Using PBEsol in VASP, I searched for the share of Na replaced by Rb at which NaBr (rock salt) has a bulk modulus of 19.1 GPa, to within 0.4 GPa. The available runs cover 0, 25, 50, 75 and 100 % and nothing in between.

Starting at 0 %, I obtain 22.6 GPa. My first run used a setting at one end of the available range, and the value came out too high. That left only the settings on one side. I ran 25 % next, and it gave 18.8 GPa.

This result meets the target within the tolerance, and two runs were enough. Between the runs, the interpolated setting for exactly 19.1 GPa is about 23.0 %.